Which of these 11 crystals of three elements has a density of 4.4 g/cm³, within 0.3 g/cm³? I calculate the density one candidate at a time, with PBEsol in VASP 6.6.1.

Known mean atomic mass for all candidates:

```
candidate	structure	mean atomic mass (u)
MgZn2S3	P-3m1	41.9
CaHgO2	R-3m	68.2
K2Hf2O5	Pnna	57.2
V2CrAu	P4/mmm	87.7
CrPdPt2	P4/mmm	137.1
FePb2N2	I4/mmm	99.7
TlSbF8	Amm2	47.8
TaGe2Pb	Pmm2	133.4
K8SeS3	Pm-3m	40.7
Zr5AuSn3	P6_3/mcm	112.1
MgCdTe2	P-4m2	98.0
```

Previous results for crystals of three elements link mean atomic mass and density. Those with a higher mean atomic mass mostly have a higher density, and I choose on that basis.

1. I begin with CaHgO2 and get a density of 6.6 g/cm³.
2. That is above the target. Next is MgZn2S3, with a lower mean atomic mass of 41.9 u. Result: 4.3 g/cm³.

That is the crystal sought. I needed two runs to find it.